### Finding the biaxial strain in the (001) plane that gives WMoO6 (P2_1/m) a chosen band gap

We want to know at which biaxial strain in the (001) plane the band gap of WMoO6 (P2_1/m) comes to 1.481 eV, allowing a deviation of 0.030 eV. Calculations with rev-vdW-DF2 in VASP 6.6.1 give the answer. The set of allowed settings is limited to -1, 0, +1 and +2 %.

The first run, at 0 %, gives 1.089 eV. The value is below the target. With only one run, the direction is not yet known, so we try +1 % next, which gives 1.298 eV. A straight line through the last two runs reaches the target at about +1.9 %. The nearest available setting is +2 %, which gives 1.492 eV. Since this is close enough to 1.481 eV, the search is complete.

Here is an overview of all the runs, given in the same order as they were made.

| strain (%) | band gap (eV) |
|---|---|
| 0 | 1.089 |
| 1 | 1.298 |
| 2 | 1.492 |